The question was at which biaxial strain in the (0001) plane the band gap of Sr2SiCO6 (R32) reached 4.998 eV, within 0.010 eV. We answered it with HSE06@PBE calculations in GPAW 26.7.0. Before these calculations, the structures were relaxed with PBE. Runs were possible only at 0, +1, +2 and +3 %.

The first run was at 0 %. It gave 5.133 eV.

The first run sat at the edge of the available settings, and its value came out too high. That left one side to search. +1 % came next and gave 5.091 eV.

A straight line through the last two runs reached the target at about +3.2 %. The nearest available setting was +3 %. It gave 4.973 eV.

One result at +1 % was on one side and one at +3 % on the other. We ran at +2 %, between them, and got 5.037 eV.

No setting met the tolerance. The target of 4.998 eV lay between the results of two neighbouring settings, +2 % and +3 %. Of the two, +3 % came closer, with 4.973 eV. Joining the two results by a straight line gave about +2.6 % for the target.